Calculations with HSE06 in VASP were used to determine at which thickness of a film with (110) faces the band gap of BP (zinc blende) came to 1.154 eV, within 0.010 eV. Prior to these calculations, PBEsol had been used to relax the crystal structures. Only the settings 6.4, 9.6, 12.8 and 16 Å were available for the runs.

At 12.8 Å, the first run gave 1.195 eV. Too high a value had been obtained, and with only one run the direction was unclear. At 6.4 Å, the second run gave 1.413 eV. That step moved away from the target, and a run on the other side, at 16 Å, gave 1.156 eV. The result lay within the tolerance of the target, so the search for 1.154 eV was complete after three runs.